### Picking a crystal from crystals of space group C2/c that contain oxygen by its electronic permittivity

In this example we had 11 crystals of space group C2/c that contain oxygen and wanted to find one with an electronic permittivity of 5.266, within 0.100. We calculated the electronic permittivity with r2SCAN in the unnamed plane-wave code, one candidate at a time. Before starting, we collected the band gap of every candidate from earlier calculations, as shown in the following table.

```
candidate,band gap (eV)
CaCdSi2O6,4.3
BiO2,1.6
YNbO4,4.2
NaNbO3,4.2
ThTi2O6,3.7
VAg3O4,1.2
NaLiNb2O6,4.2
Ta2O5,3.7
CaZnSi2O6,5.0
LiNbO3,4.1
CaMgSi2O6,6.0
```

Among crystals of space group C2/c that contain oxygen, a larger band gap had mostly gone together with a lower electronic permittivity in earlier results. This pattern helped us decide which candidate to try.

The first candidate was CaCdSi2O6, and its electronic permittivity came out as 3.036. We were below the target. Following the rule of thumb, we tried BiO2, whose band gap of 1.6 eV is smaller. The result was 6.285. The last value was too high, so we looked for a larger band gap. With 3.7 eV, ThTi2O6 fit, and it gave 5.240. The value lay within the tolerance, so this crystal was the one, and the search was complete after three runs.